# A search of crystals of four elements for a prescribed formation energy

Among 10 crystals of four elements, we seek a crystal whose formation energy equals −0.40 eV/atom to within 0.08 eV/atom. Candidates are calculated one after the other with LDA, using VASP 6.6.1. Values of the mean nearest-neighbour distance are available for every candidate from prior calculations. They are given in the table.

| candidate | mean nearest-neighbour distance (Å) |
|---|---|
| SnPb4Te2S3 (I4mm) | 2.8854 |
| ReMoC2S2 (P2/m) | 2.1303 |
| AlGa2Ag3O6 (C2/m) | 1.9568 |
| ZrNb2CN2 (P3m1) | 2.2161 |
| Ba2LaRu3O9 (P-3m1) | 2.1161 |
| Al4Sb2AsP (I-4) | 2.4543 |
| TiNi2PtSi4 (Pm) | 2.3630 |
| Ba4Zr3SnO12 (Im-3m) | 2.2413 |
| YScAl2N4 (P2/m) | 2.1261 |
| TiMoCN (P3m1) | 2.1191 |

In earlier results for crystals of four elements, the mean nearest-neighbour distance and the formation energy mostly rise together, a larger mean nearest-neighbour distance corresponding to a higher formation energy. This trend directs the search. Starting with AlGa2Ag3O6, one obtains −1.81 eV/atom. Too low a result calls for a larger mean nearest-neighbour distance. The candidate Ba4Zr3SnO12, at 2.2413 Å, gives −3.44 eV/atom. The rule of thumb fails for Ba4Zr3SnO12, whose result moved away from the target. Factors other than the mean nearest-neighbour distance evidently contribute, and further candidates are examined. Being below the target, the result points to a crystal with a larger mean nearest-neighbour distance. For SnPb4Te2S3, with 2.8854 Å, the calculation gives −0.43 eV/atom. Since this crystal matches the target of −0.40 eV/atom, the search concludes with it.